Using SIESTA 5.4.2 with LDA, we search for the strain along [100] under uniaxial stress giving HfWO5 (Pm) a minimum direct gap of 1.066 eV, within 0.020 eV. Prior to these calculations, each structure was relaxed using PBE. We can run at 0, +0.75, +1.5 and +2.25 % only.

The first run, at 0 %, gives 0.641 eV. Because the first run already sat at one end of the range and came out too low, the search can only move to one side. With +0.75 %, the result is 0.782 eV. The linear estimate from the last two runs is about +2.26 %. At +2.25 %, the nearest setting available, the result is 1.066 eV. This lies within the tolerance of the target, so the search ends after three runs.